# Finding the strain along [11-20] under uniaxial stress that gives AlInSbAs (P3m1) the wanted volume per atom

We want to find the strain along [11-20] under uniaxial stress that brings the volume per atom of AlInSbAs (P3m1) to 28.43 Å³, within 0.01 Å³. The volume per atom is calculated with PBEsol, using VASP 6.6.1. The available settings are limited to -0.5, 0, +0.5 and +1 %, and no runs are possible between or beyond them.

The first run, at 0 %, gives 28.50 Å³.

So far the result is too high. It is known that stretching a crystal usually gives it more volume, and this points to −0.5 % as the next setting. That run gives 28.43 Å³. That is within the accepted range of the target, so the search finishes here.